Task: find the shear strain between [110] and [001] that brings the minimum direct gap of SiGe (zinc blende) to 1.15 eV. The result may deviate by 0.02 eV. We compute with TPSS in VASP. We can run the calculation at 0, +1.8, +3.6 and +5.4 %, and at no other setting.

The first run is at 0 %. It gives 1.62 eV.

An extreme setting was tried first. The value there is too high. Only one direction is left open. Setting +1.8 % is run next. It yields 1.52 eV.

The last step went the right way but not far enough. So the next run is at +5.4 %, further on. It gives 1.15 eV.

That lies within the tolerance. The search took three runs.